## Screening crystals of space group P6_3/mmc that contain antimony by formation energy

The question is which of 8 crystals of space group P6_3/mmc that contain antimony has a formation energy of 0.87 eV/atom, within 0.02 eV/atom. I calculated the formation energy one candidate at a time with rev-vdW-DF2 in VASP. From earlier calculations I already had the mean nearest-neighbour distance of each candidate:

```
candidate	mean nearest-neighbour distance (Å)
Cr2SbTe2	2.6851
Ti2SbP2	2.4960
V2SbTe2	2.7007
Cr2SbP2	2.3850
BSb	2.1574
Mn2SbP2	2.3714
Ni2SbTe2	2.5834
W2SbP2	2.5170
```

Earlier results for crystals of space group P6_3/mmc that contain antimony suggest that the formation energy is mostly lower when the mean nearest-neighbour distance is larger. That guided my choice. The first candidate is Cr2SbP2, and its formation energy comes out as 0.08 eV/atom. That is too low. The next candidate has a smaller mean nearest-neighbour distance. It is BSb, at 2.1574 Å, and it gives 0.88 eV/atom. This is the one, and the search ends here.